The strain along [111] under uniaxial stress is sought at which the phonon-limited hole mobility at 300 K of Mg2Si (antifluorite) reaches 172 cm²/(V s), within 2 cm²/(V s). This is answered by calculations with PBEsol in Quantum ESPRESSO 7.5. For the mobility, the bands were fitted to HSE06 in VASP, and the electron–phonon couplings come from a GGA in Quantum ESPRESSO. Calculations can be carried out at 0, +1, +2 and +3 %, and at no other settings.

The search is started at 0 %. The result is 157 cm²/(V s). Too low a value was returned by the first run. That run had been made at an extreme setting. For this reason the remaining candidates all lie on one side, and +2 % is taken next. The result is 185 cm²/(V s). A straight line through the last two results points to about +1.1 %. The closest available setting, +1 %, gives 173 cm²/(V s). With this, the tolerance is met after three runs. No further runs are made.

The runs are collected in the table below. They are given in the order in which they were carried out.

```
strain (%),hole mobility at 300 K (cm²/(V s))
0,157
2,185
1,173
```